This search seeks the share of F replaced by Cl for which NaF (rock salt) has a Poisson's ratio of 0.232, with a tolerance of 0.001. Each run is a PBE calculation performed in VASP. Calculations are available only at the following settings: 0, 25, 50, 75 and 100 %.

The search begins at 50 %, where the result is 0.244. As the result exceeds the target and its dependence on the setting is not yet known, a second point is taken at 100 %, which gives 0.249. The previous step proved to be in the wrong direction, and a run at 25 %, on the opposite side, returns 0.239. The direction of the last step was correct, but its size was insufficient. At 0 %, further along, the result is 0.231. The result lies within the tolerance, so the search is concluded.